## YScSi2O7 (C2): determination of the biaxial strain in the (100) plane that yields a target mean nearest-neighbour distance

The target is a mean nearest-neighbour distance of 1.7433 Å for YScSi2O7 (C2), with an accepted deviation of 0.0005 Å. The required biaxial strain in the (100) plane is found from a series of PBEsol calculations in GPAW. Only the settings -0.8, 0, +0.8 and +1.6 % are available for runs.

At 0 %, a value of 1.7361 Å is obtained in the first run. Because stretching a crystal usually moves its atoms apart and the current value is too low, +0.8 % is chosen for the next run. It yields 1.7397 Å. A linear estimate places the target at about +1.60 %. Since +1.6 % is the nearest setting available, the next run is made there, with a result of 1.7434 Å. The target is thereby met within the tolerance, so no further runs are made.